For Si6SnC7 (R3m), which strain along [1-100] under uniaxial stress gives a transverse strain of 0.510 %, within 0.050 %? I find out by running PBEsol calculations in VASP 6.6.1. For this exercise, runs are possible at -3, -1.5, +1.5 and +3 % only.

I begin with +1.5 %, which yields -0.234 %. The value so far is too low. Since a crystal that is stretched in one direction usually shrinks across it, I know which side to search on, and I try -1.5 % next. It gives 0.252 %. The linear estimate from the last two runs is about -3.1 %. I use -3 %, the nearest available setting, which gives 0.522 %. This is within the tolerance of the target, so I stop here after three runs.